The mean nearest-neighbour distance of GaIn2Te2Se (Immm) as a function of pressure

This section reports on a search for the pressure at which GaIn2Te2Se (Immm) attains a mean nearest-neighbour distance of 2.8436 Å, with a tolerance of 0.0020 Å. All runs use LDA in CP2K. Only the settings 0, 1, 2 and 3 GPa are open to calculation in the present work.

The initial run was made at 0 GPa and produced 2.8739 Å.
Because pressure usually brings the atoms closer together, a value that is too high indicates which side of the range to pursue. The run at 2 GPa was chosen on that basis and yields 2.8445 Å.
This lies within the tolerance of the target, and the search is concluded after two runs.